Using VASP 6.6.1 with PBEsol, I determine at which biaxial strain in the (100) plane the in-plane stress of GaIn3N4 (Cm) is -3.752 GPa, to within 0.700 GPa. The set of settings I can compute is fixed to -2.4, -1.2, +1.2 and +2.4 %, and no other setting can be checked.

At +1.2 %, the first calculation yields 3.160 GPa. So far the value is too high. It is known that more stretching needs more tensile stress. I therefore choose -2.4 % as the next setting and obtain -7.077 GPa.

From a straight line through the last two results, I expect the target near -1.2 %. At -1.2 %, the nearest setting I can use, the result is -3.423 GPa. This is within the tolerance, so I stop here.